The aim is to find which of 11 crystals of space group R-3c has a density of states near the Fermi level of 1.105 states/eV per atom, to within 0.030 states/eV per atom. The density of states near the Fermi level is calculated for one candidate at a time with PBEsol in SIESTA 5.4.2. For reference, the table below lists the mean nearest-neighbour distance of every candidate from previous calculations.

| candidate | mean nearest-neighbour distance (Å) |
|---|---|
| NiBiO3 | 2.0226 |
| NiBr3 | 2.4325 |
| Ag2I3 | 2.9357 |
| LiBiSe3 | 2.5518 |
| Ag2Cl3 | 2.6064 |
| TiBiO3 | 2.0943 |
| Au2Cl3 | 2.6241 |
| VBO3 | 1.5143 |
| NiH3 | 1.5721 |
| PdF3 | 2.0116 |
| NiCl3 | 2.2791 |

In earlier results for crystals of space group R-3c, those with a larger mean nearest-neighbour distance have mostly had a higher density of states near the Fermi level. This trend, which holds for crystals of space group R-3c, is used to guide the choice.

The search starts with PdF3, which gives 0.770 states/eV per atom.

This is too low, so a crystal with a larger mean nearest-neighbour distance is tried next: NiBr3, whose mean nearest-neighbour distance is 2.4325 Å. It gives 1.076 states/eV per atom.

This is the crystal that matches 1.105 states/eV per atom, so the search finishes here.